What biaxial strain in the (110) plane brings Ba2RuO4 (I4/mmm) to the wanted density

At which biaxial strain in the (110) plane does the density of Ba2RuO4 (I4/mmm) reach 6.284 g/cm³, within 0.020 g/cm³? Calculations with MACE-MPA-0 in MACE 0.3.16 answer this. We are restricted to runs at -1.5, 0, +1.5 and +3 %.

The first run, at 0 %, gives 6.557 g/cm³.

It is known that stretching a crystal usually lowers its density. Since the value so far is too high, this points the search toward +1.5 %, and that setting gives 6.431 g/cm³.

The linear estimate from the last two runs is about +3.2 %. The closest setting we can use is +3 %, and there the result is 6.297 g/cm³.

This meets the target of 6.284 g/cm³ within the tolerance, and the search ends.